The question considered here is at which biaxial strain in the (010) plane the mean nearest-neighbour distance of NaLi2Sc3N3Cl3 (Cm) reaches 2.304 Å, to within 0.002 Å. It is answered by calculations with r2SCAN+rVV10 in the unnamed code. Only the settings -1.2, 0, +1.2 and +2.4 % are accessible to calculation.

At 0 %, the starting point, the result is 2.288 Å. The value obtained so far is too low. Since stretching a crystal usually moves its atoms apart, the next run is made at +2.4 %, which gives 2.305 Å. The run at +2.4 %, giving 2.305 Å, satisfies the target of 2.304 Å. In all, two runs were made.